Target density of CdZnS2 (R3m) and the biaxial strain in the (0001) plane that yields it

For CdZnS2 (R3m), we vary the biaxial strain in the (0001) plane until the density matches 4.324 g/cm³ within 0.008 g/cm³. All runs use optB88-vdW in SIESTA. The available settings are limited to -3, -2, -1 and 0 %.

A first run at -2 % gives a value of 4.436 g/cm³.

We know that stretching a crystal usually lowers its density. As the present value is too high, the search continues with 0 % and obtains 4.326 g/cm³. This satisfies the tolerance, and the search concludes.